Which of 16 crystals of space group Pmm2 has an effective electron mass of 0.545 mₑ, within 0.020 mₑ? We calculate the effective electron mass for one candidate at a time with r2SCAN in VASP 6.6.1. From earlier calculations, the band gap of every candidate is already known:

```
candidate      band gap (eV)
BaSn2PbO6              1.773
HgPbSeS                0.527
Mg2TiSnO6              2.917
Ba2TiPbO6              0.620
MgGeCS                 0.768
AlIn3SbP3              0.724
Cs2Sn2Br3Cl3           1.137
Mg2Hg2Te3S             0.765
TiSi2Ge4SnO16          2.198
Mg3ZnSeS3              3.283
AlCuSeS                1.563
KLaHf2O6               4.110
MgHgTeSe               0.812
HfPbBi2O6              1.235
Sr2ZrHfO6              4.077
Zr2SnPbO6              1.888
```

The search draws on earlier results for crystals of space group Pmm2, which show that a larger band gap mostly comes with a larger effective electron mass. We start with BaSn2PbO6, which gives 0.253 mₑ. To bring the result up toward the target, we choose a larger band gap: Mg2TiSnO6 with 2.917 eV, giving 0.485 mₑ. A straight line through the last two results puts the target at a band gap of about 3.213 eV. Of the remaining candidates, Mg3ZnSeS3 comes nearest (3.283 eV) and gives 0.249 mₑ. The value for Mg3ZnSeS3 departs from the target instead of approaching it, so the band gap alone does not guide the search reliably. Further candidates follow. To bring the result up toward the target, we choose a larger band gap: KLaHf2O6 with 4.110 eV, giving 0.671 mₑ. A linear estimate from the last two results points to a band gap near 3.863 eV. The closest remaining candidate is Sr2ZrHfO6, at 4.077 eV, and it yields 0.534 mₑ. This crystal is the one the search looks for, so the search ends here.